Search among crystals of three elements for a given maximum zone-centre phonon frequency without LO shift

Which of 12 crystals of three elements had a maximum zone-centre phonon frequency without LO shift of 338.5 cm⁻¹, to within 10.0 cm⁻¹, was determined by calculating one candidate at a time with LDA in CP2K. The mean nearest-neighbour distance of each candidate was known from earlier calculations and is listed in the table below.

```
candidate         mean nearest-neighbour distance (Å)
Cd2TeSe (R3m)                                    2.66
Ga2InSb3 (P3m1)                                  2.65
AlGaS3 (R32)                                     2.36
SnPbSe2 (R-3m)                                   2.96
ScTlO2 (R-3m)                                    2.29
MoTeSe (R3m)                                     2.58
ZnPbTe2 (P6_3mc)                                 2.71
Cd3SnBr8 (P-6m2)                                 2.84
Al2GaSb3 (I-4m2)                                 2.63
Ge4TeSe3 (R3m)                                   2.65
Zn5Te2S3 (R3m)                                   2.38
Ga2TeSe2 (R3m)                                   2.60
```

Since earlier results for crystals of three elements had mostly paired a larger mean nearest-neighbour distance with a lower maximum zone-centre phonon frequency without LO shift, this relation was used to pick the next candidate.

1. The first candidate, Ge4TeSe3, gave a maximum zone-centre phonon frequency without LO shift of 153.4 cm⁻¹.
2. This was too low, so a crystal with a smaller mean nearest-neighbour distance came next: AlGaS3, with 2.36 Å. It gave 404.2 cm⁻¹.
3. A straight line through the last two results put the target at a mean nearest-neighbour distance of about 2.44 Å. Of the remaining candidates, Zn5Te2S3 (2.38 Å) came nearest and gave 340.9 cm⁻¹.

This crystal was the one sought, and no further candidates were examined.